### Which biaxial strain in the (0001) plane gives the wanted mean nearest-neighbour distance for K2BrCl (R-3m)

Question: at which biaxial strain in the (0001) plane does the mean nearest-neighbour distance of K2BrCl (R-3m) come to 3.252 Å, within 0.002 Å? I answer it with MACE-MPA-0 calculations in MACE. Runs are possible at -1.6, -0.8, 0, +0.8 and +1.6 % only.

At 0 % the result is 3.249 Å.
The value so far is too low. Since stretching a crystal usually moves its atoms apart, I moved to +0.8 %, which gave 3.258 Å.
The search ends without a match. 0 % and +0.8 % are neighbouring settings whose results bracket 3.252 Å, yet both miss the tolerance. I keep 0 % as the closest, at 3.249 Å. Interpolating linearly, 3.252 Å would be reached at about +0.27 %.